## Target density search in crystals of space group C2/m that contain silver

Which of 8 crystals of space group C2/m that contain silver has a density of 8.902 g/cm³, within 0.100 g/cm³? The density is calculated with LDA in SIESTA 5.4.2, one candidate at a time.

The table below lists the mean atomic mass of each candidate, which is already known.

\begin{tabular}{lr}
\hline
candidate & mean atomic mass (u) \\
\hline
ScAl2Ag3O6 & 43.21 \\
Cr2CuAgO4 & 42.43 \\
Ag2Au3Sn & 154.23 \\
Ag2SnPbS4 & 83.74 \\
AgBiO2 & 87.21 \\
AlGa2Ag3O6 & 48.84 \\
In2Ag & 112.50 \\
Sc2AlAg3O6 & 44.71 \\
\hline
\end{tabular}

Among crystals of space group C2/m that contain silver, earlier results show that a higher mean atomic mass mostly goes with a higher density, and the choice follows this.

Starting with Ag2SnPbS4 gives 6.991 g/cm³. Too low. Turning to a higher mean atomic mass, the next candidate is In2Ag (112.50 u), which gives 8.935 g/cm³. With a result matching 8.902 g/cm³, this crystal is the one looked for. It took two runs.